The goal is to find the biaxial strain in the (0001) plane at which the density of MgZnSeS (P3m1) comes to 3.50 g/cm³, give or take 0.01 g/cm³. The tool for this is PET-OMat-S, run in UPET. The calculations could be run only at 0, +1, +2 and +3 %.

We start at 0 %. The result is 3.55 g/cm³.
The result is too high. Basic physics says that stretching a crystal usually lowers its density. This makes +1 % the sensible next setting. It returns 3.51 g/cm³.
It lies within the tolerance of the target. No further run is needed.